Which of 11 crystals that contain nitrogen has a refractive index of 2.6, within 0.1? The refractive index is calculated for one candidate at a time, with r2SCAN in the unnamed plane-wave code. Listed below, for each candidate, is the band gap as obtained in earlier calculations.

| candidate | structure | band gap (eV) |
|---|---|---|
| Ge2SnN4 | I-42d | 1.496 |
| Li5NCl2 | R-3m | 2.553 |
| Si3Ge2SnN8 | Pm | 3.033 |
| Al5Ga3N8 | Pm | 3.781 |
| Ge2SiN4 | Cc | 3.169 |
| Si5SnN8 | Pm | 3.539 |
| BaZrN2 | P4/nmm | 1.466 |
| AlN | NiAs type | 5.688 |
| GeN2 | Pa-3 | 2.964 |
| Ti3GeN4O2 | P1 | 2.647 |
| YSc2InN4 | R3m | 1.127 |

For crystals that contain nitrogen, earlier results indicate that the refractive index mostly falls as the band gap rises. Candidates were therefore chosen on this basis.

AlN is calculated first. A refractive index of 2.2 is obtained. The last value lies below the target. Moving to a smaller band gap, Al5Ga3N8 (3.781 eV) is calculated, and 2.1 is obtained. The result for Al5Ga3N8 does not follow the rule of thumb and lies further from the target. Other factors besides the band gap evidently play a part. The search continues. A crystal with a smaller band gap is required, as the last value is too low. Ge2SnN4, whose band gap is 1.496 eV, yields 2.4. With the result too low, YSc2InN4 is taken next, as its band gap of 1.127 eV is smaller. It gives 2.9. A straight line through the last two results puts the target at a band gap of about 1.348 eV. Of the remaining candidates, BaZrN2 comes closest (1.466 eV), and it gives 2.6. The target 2.6 is thereby met, so this crystal was taken as the one looked for.